Using SCAN in VASP, the strain along a shortest lattice vector under uniaxial stress is varied until the electron affinity of Sb2S3 (single layer) lies within 0.01 eV of 5.17 eV. All calculations start from structures previously relaxed with PBE. The available settings were limited to -1.6, -0.8, 0, +0.8 and +1.6 %.

The first run, at 0 %, gives 5.20 eV. A second run at +1.6 % is needed, because the value is too high and one point alone does not show the direction. It gives 5.31 eV. Linear estimation from the last two runs gives about -0.44 %. At -0.8 %, the closest setting available, the result is 5.15 eV. No available setting reaches the target of 5.17 eV within the tolerance. It lies between the results for the neighbouring settings -0.8 % and 0 %, but neither comes close enough. The closest is -0.8 %, with 5.15 eV, and a straight line between the two results reaches 5.17 eV at about -0.48 %.